Runs with rigid-ion Morse in LAMMPS are used to find the strain along [1-100] under uniaxial stress at which CaZnFe4O8 (R3m) has a volume per atom of 10.845 Å³, to within 0.009 Å³. Calculations are available only at the following settings: -4.5, -3, -1.5 and 0 %.

Starting at 0 %, the result is 10.900 Å³. As the result to date is too high, and because stretching a crystal usually gives it more volume, the search moves to −3 %. This gives 10.784 Å³. A linear estimate based on the last two runs gives about −1.4 %. Taking the nearest available setting, −1.5 %, the result is 10.841 Å³. That is close enough to 10.845 Å³, and no further runs are made. In total three runs were needed.